Thickness of a film with (001) faces needed for a given work function in NbW2 (I4/mmm)

At which thickness of a film with (001) faces does the work function of NbW2 (I4/mmm) reach 4.058 eV, within 0.005 eV? Calculations with PBEsol in GPAW answer this. Structure relaxation was done separately, with PBE. We can run at 4.8, 9.7, 14.5 and 19.4 Å. No other settings are possible.

First run: at 14.5 Å, the value is 4.158 eV.

The value is above the target. The direction is not yet known, so a second run follows at 9.7 Å. It gives 4.156 eV.

The last step went the right way but not far enough. The next run goes further, to 4.8 Å. It gives 4.059 eV.

The tolerance is met, so the search ends. It took three runs in total.